Question: what strain along [010] under uniaxial stress gives ZnAs (Pbca) a volume per atom of 19.279 Å³, within 0.010 Å³? Runs at several settings with r2SCAN in the unnamed plane-wave code answer it. Only the following settings can be run: -2.4, -1.6, -0.8 and 0 %.

Starting at 0 %, the value comes out as 19.423 Å³. So far the result is too high. From physics we know that stretching a crystal usually gives it more volume. Following that, the next run is at -1.6 %, which gives 19.273 Å³. The result falls within the tolerance. No further runs are needed.